Which of these 14 bismuth vacancies in crystals that contain bismuth reaches a defect formation energy of 1.6 eV (within 0.2 eV)? We check one candidate after another with PBEsol calculations in the unnamed plane-wave code.

Earlier calculations give the outward shift of the neighbours for each candidate:

| candidate | crystal structure | defect | mean outward shift of neighbours (Å) |
|---|---|---|---|
| LiBiO3 | R-3 | Bi vacancy, cell of 39 atoms | 0.31 |
| Ag2BiO3 | Pc | Bi vacancy (site 2 of 2), cell of 23 atoms | 0.55 |
| LaNiBi | half-Heusler | Bi vacancy, cell of 23 atoms | 0.22 |
| Bi3SbTe6 | – | Bi vacancy (site 3 of 3), sheet, cell of 19 atoms | 0.20 |
| Na3Bi | P6_3/mmc | Bi vacancy, cell of 23 atoms | 0.14 |
| PtBi2 | Pa-3 | Bi vacancy, cell of 23 atoms | −0.07 |
| KBi2SbO6 | R3 | Bi vacancy (site 1 of 2), cell of 39 atoms | 0.30 |
| BaSrBiCl | P4/mmm | Bi vacancy, cell of 31 atoms | −0.01 |
| Ge2BiSbTe5 | Cm | Bi vacancy, cell of 35 atoms | −0.02 |
| PtBi | NiAs type | Bi vacancy, cell of 47 atoms | 0.03 |
| KBiS2 | R-3m | Bi vacancy, cell of 27 atoms | 0.19 |
| TiNiBi2Se6 | R3 | Bi vacancy (site 2 of 2), cell of 29 atoms | −0.09 |
| GeBi2O5 | Cmc2_1 | Bi vacancy, cell of 31 atoms | 0.38 |
| GeBi2Te4 | – | Bi vacancy (site 1 of 2), sheet, cell of 27 atoms | −0.06 |

To choose among the candidates, we lean on earlier results for bismuth vacancies in crystals that contain bismuth. In those, a larger outward shift of the neighbours mostly came with a higher defect formation energy.

Our first calculation is for the Bi vacancy in BaSrBiCl. The result is 2.4 eV.

That is too high. The next candidate, the Bi vacancy in GeBi2Te4, has a smaller outward shift of the neighbours (−0.06 Å) and gives 1.5 eV.

This crystal meets the target of 1.6 eV within the tolerance, and the search ends.